## Search among crystals that contain magnesium for a given shear modulus

The aim is to find which of 12 crystals that contain magnesium has a shear modulus of 101.66 GPa, within 3.00 GPa. The shear modulus is calculated for one candidate at a time with PBE in the unnamed plane-wave code. For each candidate, the formation energy from earlier calculations is given below.

\begin{tabular}{lr}
\hline
candidate & formation energy (eV/atom) \\
\hline
Li4MgHg3 (Im-3m) & -0.314 \\
Mg3Cd2O5 (Immm) & -1.953 \\
MgCu2SiS4 (Pmn2\_1) & -0.718 \\
CaMgHf2P4 (P4/mmm) & -0.968 \\
Li4Mg3Bi (Im-3m) & -0.204 \\
Mg5ZnSe6 (R3) & -1.161 \\
MgZnO2 (R-3m) & -1.979 \\
Mg2TiSiO6 (R3) & -2.789 \\
MgZn2HgTe4 (P-4m2) & -0.478 \\
MgGe2O5 (Cmcm) & -1.848 \\
Mg3Zn3N4 (P2/m) & -0.282 \\
Mg2SiGeO6 (R3) & -2.386 \\
\hline
\end{tabular}

The candidates are crystals that contain magnesium. For such crystals that contain magnesium, earlier results link a higher formation energy with a lower shear modulus in most cases. The choice relies on this link.

The first candidate is Mg5ZnSe6, with a shear modulus of 16.94 GPa. Below target. Next is Mg2SiGeO6, chosen for its lower formation energy (−2.386 eV/atom), with the result 103.11 GPa. With this result the target of 101.66 GPa is met, and the search stops after two runs.